**Tuning the density of MgZnSe2 (P6_3mc) by changing the pressure**

We searched for the pressure at which MgZnSe2 (P6_3mc) had a density of 4.9 g/cm³, allowing a deviation of 0.1 g/cm³. All runs used LDA in VASP 6.6.1. We restricted ourselves to 0, 2, 4 and 8 GPa, because no calculations could be carried out at any other setting.

At 0 GPa, the first calculation gave 4.4 g/cm³. At this point the value was too low. We knew that pressure raises the density, so we chose 2 GPa as the next setting, on the side that this pointed to. It gave 4.5 g/cm³. Using a linear estimate from the last two runs, we expected the target at about 10.0 GPa. The run at 8 GPa, the nearest available setting, gave 4.9 g/cm³. This met the target of 4.9 g/cm³ within the tolerance, so we stopped.